Search over biaxial strain in the (001) plane for a target minimum direct gap in ZrHfSi2O8 (I-4m2)

Using VASP 6.6.1 with optB88-vdW, we locate the biaxial strain in the (001) plane at which ZrHfSi2O8 (I-4m2) reaches a minimum direct gap of 5.100 eV to within 0.020 eV. A preceding relaxation with PBE provides the crystal structures used here. The available settings are limited to -0.8, 0, +0.8 and +1.6 %.

At +0.8 %, the first calculation yields 4.896 eV. The result lies below the target, so we probe -0.8 % to see which way the value moves. This run gives 5.112 eV. This value is within the tolerance, which ends the search.